Calculations with HSE06@PBE in GPAW were used to find the share of Br replaced by I that brings the electron affinity of ZnSnBr6 (single layer) to 4.895 eV within 0.020 eV. Prior to these calculations, the crystal structures were relaxed with PBEsol. Calculations are available only at 0, 33.3, 66.7 and 100 %.

The initial calculation at 33.3 % yields 4.780 eV. As the value is below the target and its dependence on the setting is not yet known, a further run was made at 66.7 %, yielding 4.908 eV. The result agrees with the target of 4.895 eV within the tolerance, so no further runs were made.